# Screening films with (11-20) faces for a given surface energy

Using Quantum ESPRESSO with LDA, the surface energy is calculated for candidates from 12 films with (11-20) faces, one at a time, until one reaches 0.33 J/m² within 0.08 J/m². The mean nearest-neighbour distance of each candidate is known from earlier calculations and is listed below.

| candidate | crystal structure | film | mean nearest-neighbour distance (Å) |
|---|---|---|---|
| K2ICl(11-20) | R-3m | 9.1 Å | 3.0644 |
| NaYF4(11-20) | R-3m | 5.7 Å | 2.1665 |
| ScNbCo2Sb2(11-20) | R3m | 8.3 Å | 2.4288 |
| Nb2N(11-20) | P-31m | 10.5 Å | 2.0977 |
| Zr2AlC(11-20) | P6_3/mmc | 8.2 Å | 2.2940 |
| ZnHgTeSe(11-20) | R3m | 8.5 Å | 2.5035 |
| NaNbO3(11-20) | R3c | 8.1 Å | 1.9321 |
| Al3In2As3P2(11-20) | R3m | 8.1 Å | 2.4197 |
| Hg3TeS2(11-20) | P3m1 | 8.5 Å | 2.5118 |
| Cd5Te4S(11-20) | R3m | 4.5 Å | 2.6303 |
| SrPtAs(11-20) | P6_3/mmc | 6.3 Å | 2.6364 |
| AlInSbAs(11-20) | P3m1 | 8.5 Å | 2.5350 |

Among films with (11-20) faces, a larger mean nearest-neighbour distance has mostly gone with a lower surface energy in earlier results. This trend is used to choose which candidate to try.

1. First to be calculated is NaNbO3(11-20), with a surface energy of 1.28 J/m².
2. This is too high, so a crystal with a larger mean nearest-neighbour distance comes next: NaYF4(11-20), whose mean nearest-neighbour distance is 2.1665 Å. It gives 0.71 J/m².
3. A straight line through the two most recent results gives an estimated mean nearest-neighbour distance of 2.3228 Å for the target. Zr2AlC(11-20), whose mean nearest-neighbour distance of 2.2940 Å is the nearest available, gives 2.25 J/m².
4. The rule of thumb fails for Zr2AlC(11-20), whose result lies further from the target, so the mean nearest-neighbour distance cannot be all that matters. The search continues from here. Since the result is above the target, K2ICl(11-20) is chosen next for its larger mean nearest-neighbour distance of 3.0644 Å. Its result is 0.28 J/m².

This is the crystal that was sought, and the search ends here.